Let us ask at what share of Cd replaced by Zn the shear modulus of Cd4Te2SeS (Pmm2) equals 13.71 GPa, allowing a tolerance of 0.50 GPa. The answer comes from calculations with MACE-MPA-0, made in MACE. Only a discrete set of settings can be examined here, namely 0, 25, 50, 75 and 100 %.

The search starts at 50 %, where the calculation gives 17.13 GPa.

Since the value is too high and a single run gives no direction, a further run follows at 25 %. It gives 15.53 GPa.

We moved the right way, though not far enough, and so continue to 0 %, which yields 13.45 GPa.

The result meets the target of 13.71 GPa within the tolerance, which ends the search after three runs.